For Si3Ge3N8 (R-3m), we search for the strain along [0001] under uniaxial stress that brings the volume per atom to 9.163 Å³, allowing a deviation of 0.020 Å³. All runs use PBEsol in VASP. Only the following settings are available for runs: -2.4, -1.2, 0, +1.2 and +2.4 %.

A first calculation at 0 % yields 9.078 Å³. Here stretching a crystal usually gives it more volume. With the value so far too low, that places the next run at +1.2 %, and the result there is 9.162 Å³. This result is close enough to the target of 9.163 Å³, and we stop here after two runs.